### Memo: biaxial strain in the (001) plane needed to reach a target strain normal to the plane for Mn2CoNi (Pmmm)

To find the biaxial strain in the (001) plane that brings the strain normal to the plane of Mn2CoNi (Pmmm) to -0.80 % (within 0.09 %), a series of PBEsol calculations was run in GPAW 26.7.0. Only the following settings can be checked: -2, -1, +1 and +2 %.

Run 1 was made at +1 % and gave -0.51 %.

The value so far is too high. Since a crystal that is stretched in a plane usually gets thinner across it, the next run moves to +2 %, which gives -0.97 %. For the neighbouring settings +1 % and +2 %, the results sit on either side of -0.80 %, but neither lies within tolerance. The search closes here without a match. Nearest is +2 % at -0.97 %, and linear interpolation suggests about +1.6 %.